# Matching a target minimum direct gap within a set of crystals of space group R3m

Sequential r2SCAN+rVV10 calculations in VASP 6.6.1 are used to identify, among 11 crystals of space group R3m, a crystal with a minimum direct gap of 2.58 eV within 0.05 eV.

From earlier calculations, the candidates have the following volumes per atom:

| candidate | volume per atom (Å³) |
|---|---|
| BiSbS3 | 25.24 |
| BiSbTe3 | 34.00 |
| CdPbSeS | 24.43 |
| YScN2 | 16.30 |
| BiSbSe3 | 28.11 |
| Mg2AsBr | 28.19 |
| SbAsTe2Se | 28.75 |
| BiAsTe2S | 28.62 |
| WSe2 | 20.72 |
| NbBiC2 | 19.29 |
| GeSb2Te3S | 29.23 |

Among crystals of space group R3m, previous calculations indicate that those with a larger volume per atom mostly have a smaller minimum direct gap, which is used to select the next candidate.

The search starts with BiSbS3: 0.75 eV. The last value lies below the target. Moving to a smaller volume per atom, NbBiC2 (19.29 Å³) is calculated, and 1.35 eV is obtained. The value falls short of the target. YScN2, whose volume per atom is smaller at 16.30 Å³, is calculated next. It gives 2.59 eV. This crystal meets the criterion. The search ends after three runs.